Choosing the pressure that gives Ba3Ti2SnO9 (P4/mmm) a target band gap

Suppose we need Ba3Ti2SnO9 (P4/mmm) with a band gap of 2.15 eV, within 0.01 eV. Which pressure achieves this? Calculations with r2SCAN in VASP 6.6.1 will tell. Structural relaxation was not part of these runs: it had been done before with PBE. Calculations are available only at the following settings: 0, 4, 8 and 12 GPa.

A first calculation at 0 GPa returns 2.11 eV. Our first choice was an extreme setting, and it produced a value that is too low. Only one side of the range is left to search. Running 8 GPa gives 2.23 eV. From a linear estimate based on the last two results, the target lies near 2.7 GPa. At 4 GPa, the closest setting, the result is 2.17 eV. Here the search ends without success. The results for 0 GPa and 4 GPa, two neighbouring settings, bracket the target of 2.15 eV, and neither is close enough. We report 4 GPa as the closest, with 2.17 eV. A straight line between the two would reach the target at about 2.7 GPa.